Strain along [110] under uniaxial stress as a means of adjusting the minimum direct gap of BaF2 (fluorite)

The aim was to find the strain along [110] under uniaxial stress that brings the minimum direct gap of BaF2 (fluorite) to 6.86 eV, within 0.01 eV. The calculations used PBE in SIESTA. Calculations are available only at -1.5, 0, +1.5 and +3 %.

A first calculation at +1.5 % yielded 6.79 eV. The value was too low, but one run cannot show the direction. We therefore ran a second calculation at 0 % and obtained 6.84 eV. The direction was right, but the step too small. We therefore continued to -1.5 % and obtained 6.86 eV. This lies within the tolerance of the target value. No further runs are needed.